At what isotropic strain does Ru (hcp) have a volume per atom of 13.94 Å³, within 0.08 Å³? Calculations with LDA in the unnamed plane-wave code answer this. Calculations are available only at the following settings: -3, -2.5, -2, -1.5, -1, -0.5, 0, +0.5, +1, +1.5, +2, +2.5 and +3 %.

A first calculation at 0 % returns 13.09 Å³. The value so far is too low. Since a stretched lattice has more volume per atom, the next setting is +0.5 %, on the side this points to. It gives 13.29 Å³.

On a straight line through the previous two results the target falls at about +2.13 %. Running at +2 %, the nearest setting, gives 13.89 Å³. The search is complete after three runs, since the result lies within the tolerance.

The runs described above are listed below in the order in which they were made.

| strain (%) | volume per atom (Å³) |
|---|---|
| 0 | 13.09 |
| 0.5 | 13.29 |
| 2 | 13.89 |